This section seeks, among 9 crystals of space group Pmn2_1 that contain oxygen, a crystal whose band gap equals 2.74 eV to within 0.06 eV, with each candidate calculated in turn using PBE as implemented in CP2K 2026.2.

Already known for each candidate is the mean atomic mass, which the following table lists.

| candidate | mean atomic mass (u) |
|---|---|
| Sc2ZrPbO6 | 48.43 |
| LaNbO4 | 49.30 |
| Sc2TiPbO6 | 44.10 |
| Li3TaO4 | 33.22 |
| ZrTiO4 | 33.85 |
| Sc2HfPbO6 | 57.16 |
| ScTaO4 | 48.32 |
| Li3AsO4 | 19.97 |
| Ca2Zr2SO5 | 37.47 |

Previous results for crystals of space group Pmn2_1 that contain oxygen suggest an opposing trend: where the mean atomic mass is higher, the band gap is mostly smaller, and the search draws on this. The first crystal calculated is ZrTiO4, which gives 3.21 eV. With the value too high, the next choice is Ca2Zr2SO5, which has a higher mean atomic mass of 37.47 u and gives 2.73 eV. With this result, the crystal in question is identified as the one that was sought, after two runs in total.